Using r2SCAN in VASP 6.6.1, the maximum zone-centre phonon frequency without LO shift is calculated for candidates from a set of 14 crystals that contain cobalt, one after another, until one reaches 282.0 cm⁻¹ within 10.0 cm⁻¹.

The following table gives the known mean atomic mass of every candidate.

```
candidate     structure  mean atomic mass (u)
TaCo3        Cu3Au type                    89
ZrCoBi     half-Heusler                   120
Fe2CoSn           F-43m                    72
ScCo3B2          P6/mmm                    41
TiCo2Ir          P4/mmm                    89
FeCo          CsCl type                    57
CoCuAgSn           Pmmm                    87
CoAgO2             R-3m                    50
Co2P       antifluorite                    50
CoSi          CsCl type                    44
CoW           CsCl type                   121
Al2CoRh          P4/mmm                    54
CoMo               Pmma                    77
Mn2AlCo           F-43m                    49
```

The choice is guided by earlier results for crystals that contain cobalt, in which a higher mean atomic mass was mostly accompanied by a lower maximum zone-centre phonon frequency without LO shift.

The first calculation is made for TiCo2Ir and yields 267.2 cm⁻¹. This is too low, so the next candidate should have a lower mean atomic mass: CoCuAgSn, with 87 u. It gives 209.7 cm⁻¹. The result for CoCuAgSn moved away from the target, against the rule of thumb, so the mean atomic mass is not the only factor that matters. The search continues. Since the result is below the target, a crystal with a lower mean atomic mass is chosen next. This is Fe2CoSn, whose mean atomic mass is 72 u, and its result is 247.3 cm⁻¹. A straight line fitted to the previous two results reaches the target at a mean atomic mass of about 58 u. Of those not yet calculated, FeCo (57 u) comes nearest and yields 275.8 cm⁻¹. Since this result is within the tolerance of the target value, the search among the candidates is complete.